For ZrHfS4 (P-3m1), the pressure was sought at which the calculated minimum direct gap equals 1.309 eV within 0.010 eV. All runs used LDA in Elk. Structural relaxation had been carried out separately with PBE+D3(BJ), prior to the calculations reported here. At 0, 1, 2 and 4 GPa, and at no other setting, runs could be performed.

Starting at 4 GPa, the calculation yields 1.040 eV. Here the opening run sat at a limit of the range and came out too low. The search therefore turns to the remaining side, where 2 GPa gives 1.146 eV. The linear estimate based on the last two runs is about −1.1 GPa. Running at the nearest available setting, 0 GPa, yields 1.308 eV. This lies within the tolerance, so the search ends here.